**Finding the pressure that gives GaAs (zinc blende) a chosen lattice parameter a**

The aim is to find the pressure that gives GaAs (zinc blende) a lattice parameter a of 5.599 Å, to within 0.008 Å. Runs with r2SCAN in VASP 6.6.1 settle the question. Runs are available only at the following settings: 0, 2, 4, 6 and 8 GPa.

At 0 GPa, the starting point, the result is 5.665 Å. So far the result is too high. It is known that pressure usually shortens the lattice parameters, which points the search toward 2 GPa. That run gives 5.617 Å. That moved in the right direction, though not far enough. The next run, at 4 GPa, gives 5.576 Å. Here the search runs out of settings. The result for 2 GPa and the result for 4 GPa sit on either side of 5.599 Å, but neither is within the tolerance. Of the two, 2 GPa comes closest with 5.617 Å. Joining the two results with a straight line reaches 5.599 Å near 2.9 GPa.

All runs from this section are collected below, in the order in which they were made.

| pressure (GPa) | a (Å) |
|---|---|
| 0 | 5.665 |
| 2 | 5.617 |
| 4 | 5.576 |